Which of 10 crystals that contain indium has a mean nearest-neighbour distance of 1.95 Å, within 0.03 Å? I calculate the mean nearest-neighbour distance with PET-OMAD-S+D3(BJ) in UPET, one candidate at a time. The mean atomic mass is known for all candidates. The table below shows it.

```
candidate,structure,mean atomic mass (u)
GaInAs2,Pmn2_1,83.6
GaIn2N3,Cmc2_1,56.9
GaInAs2,P-4m2,83.6
Cs2NaInCl6,Fm-3m,61.6
GaIn5Sb6,P3m1,114.5
NaSrIn3P4,P-43m,64.3
GaIn2AsP2,Imm2,72.7
Al3In2BN6,Cm,33.8
AlGaIn2As2P2,Fmm2,67.3
MgIn2GeO6,P-6m2,42.3
```

For crystals that contain indium, a higher mean atomic mass has mostly gone with a larger mean nearest-neighbour distance in earlier results, and this guides my choice.

For AlGaIn2As2P2, the first candidate, I get a mean nearest-neighbour distance of 2.42 Å.

Too high. The next candidate should have a lower mean atomic mass, so I pick Al3In2BN6 (33.8 u), which gives 1.81 Å.

I draw a straight line through the last two points and read off a mean atomic mass of about 41.5 u. Among those left, MgIn2GeO6 (42.3 u) is nearest, and I get 1.95 Å.

The result for MgIn2GeO6 is 1.95 Å, which meets the target. I stop here after three runs.